The aim was to find the biaxial strain in its plane that brings the maximum zone-centre phonon frequency without LO shift of ZrPtSe2S2 (single layer) to 348.3 cm⁻¹, within 0.7 cm⁻¹. The calculations used PET-OMat-S in UPET 0.3.1. Calculations are available only at -0.75, 0, +0.75 and +1.5 %.

The first run, at +0.75 %, gave 353.4 cm⁻¹. Since one run alone gives no direction and the value was too high, a second run followed at -0.75 %. It yielded 362.0 cm⁻¹. Drawing a straight line through the last two results gives about +1.64 % for the target. The closest setting available, +1.5 %, gave 348.6 cm⁻¹. This lies within the tolerance of the target value. No further runs are needed.